**Crystals that contain copper: screening by volume per atom**

For 9 crystals that contain copper, the volume per atom is not yet known. The crystal that reaches 12.662 Å³, within 0.400 Å³, is located by calculating the candidates successively with SevenNet-0 in SevenNet 0.13.0. As a guide, the table below gives the mean atomic mass, which is known for every candidate:

| candidate | structure | mean atomic mass (u) |
|---|---|---|
| Cr2CuO4 | spinel | 33 |
| Cu2SiTe3 | Imm2 | 90 |
| Ni3Cu5 | P2/m | 62 |
| Al2Cu2Au3Sn2 | P3m1 | 112 |
| InCuO2 | P3m1 | 53 |
| AlIn2Cu3O6 | C2/m | 45 |
| MgCuO3 | R-3 | 27 |
| In3Cu2Au2Sn | Pmm2 | 123 |
| Mg2Cu2CO | R3m | 34 |

Earlier results for crystals that contain copper show that those with a higher mean atomic mass mostly have a larger volume per atom. This guides the choice of candidates.

1. The first calculation concerns InCuO2, and the result is 14.231 Å³.
2. As the result exceeds the target, the next candidate should have a lower mean atomic mass. AlIn2Cu3O6, with 45 u, gives 12.927 Å³.

This value agrees with the target of 12.662 Å³ within the tolerance, so this crystal is the one sought.